### Finding the biaxial strain in the plane normal to [001] that gives ZnSe (zinc blende) a chosen energy above the undeformed crystal

The biaxial strain in the plane normal to [001] is varied for ZnSe (zinc blende). The aim is an energy above the undeformed crystal of 7.8 meV/atom, with a tolerance of 0.5 meV/atom. The unnamed code computes each run with r2SCAN. The search is limited to the settings -3, -2.5, -2, -1.5, -1 and −0.5 %.

First run: at −2 %, the value is 4.8 meV/atom.

The value so far is too low. We know that the energy rises as the crystal is deformed further. The next setting is therefore −2.5 %. It gives 7.6 meV/atom. This is close enough. The search is complete after two runs.